Which of the crystals that contain antimony comes closest to the wanted Young's modulus

This search runs through 11 crystals that contain antimony to find a Young's modulus of 79 GPa, allowing 4 GPa. Calculations with PET-MAD-S 1.6 in UPET 0.3.1 are done for one crystal at a time.

The volume per atom of each candidate is known from earlier calculations and is listed below.

<table>
<tr><th>candidate</th><th>structure</th><th>volume per atom (Å³)</th></tr>
<tr><td>CsK3Ag2BiSb</td><td>Pm</td><td>37.142</td></tr>
<tr><td>Al12SbAs9P2</td><td>Pm</td><td>23.012</td></tr>
<tr><td>ScIrSb</td><td>P-62m</td><td>18.965</td></tr>
<tr><td>AlInB2Sb4</td><td>P-4m2</td><td>24.512</td></tr>
<tr><td>La4Cu2AgHgSb8</td><td>I-42m</td><td>26.140</td></tr>
<tr><td>Ge4Sb2IBr</td><td>Cm</td><td>27.860</td></tr>
<tr><td>K4Ag2BiSb</td><td>Amm2</td><td>34.938</td></tr>
<tr><td>GaB6Sb2As5</td><td>R3m</td><td>16.155</td></tr>
<tr><td>Ga6Sb3AsP2</td><td>P3m1</td><td>24.869</td></tr>
<tr><td>Al8Sb4As3P</td><td>I-4m2</td><td>25.773</td></tr>
<tr><td>AlIn3SbAs3</td><td>P3m1</td><td>28.503</td></tr>
</table>

In earlier results for crystals that contain antimony, the volume per atom and the Young's modulus mostly move in opposite directions: a larger volume per atom comes with a lower Young's modulus. The search uses this.

For the first candidate, Al12SbAs9P2, the calculated Young's modulus is 100 GPa. The value lies above the target. Next comes La4Cu2AgHgSb8, which has a larger volume per atom, namely 26.140 Å³, and gives 66 GPa. A linear estimate places the target at a volume per atom of about 24.944 Å³. Among those not yet calculated, Ga6Sb3AsP2 comes closest with 24.869 Å³. It yields 91 GPa. A straight line through the two most recent points reaches the target at a volume per atom of roughly 25.479 Å³. The nearest candidate left is Al8Sb4As3P, at 25.773 Å³, and its result is 85 GPa. The search ends without a match. From the results so far and the rule guiding the search, the wanted crystal should have a volume per atom between 25.773 Å³ and 26.140 Å³. None of the untried candidates falls in that interval. The closest result was that of Al8Sb4As3P, at 85 GPa.